We seek the biaxial strain in the (001) plane that brings the density of states near the Fermi level of La4Mn3FeSi4 (Pmm2) to 0.803 states/eV per atom, within 0.003 states/eV per atom, using WC calculations in SIESTA. The geometries used here come from a relaxation with PBEsol. Runs can be made only at -3, -1.5, 0, +1.5 and +3 %.

First run, at 0 %: 0.843 states/eV per atom. Above the target, with no direction known from a single run. Run 2, at +3 %: 0.973 states/eV per atom. The linear estimate is about -0.9 %, and the nearest setting available is -1.5 %. It gives 0.811 states/eV per atom. Right direction, too short. Next run at -3 %: 0.798 states/eV per atom. No setting meets the target. The neighbouring settings -3 % and -1.5 % give results on either side of 0.803 states/eV per atom, but neither lies within the tolerance. The closer is -3 %, with 0.798 states/eV per atom. Linear interpolation between the two results reaches the target at about -2.4 %.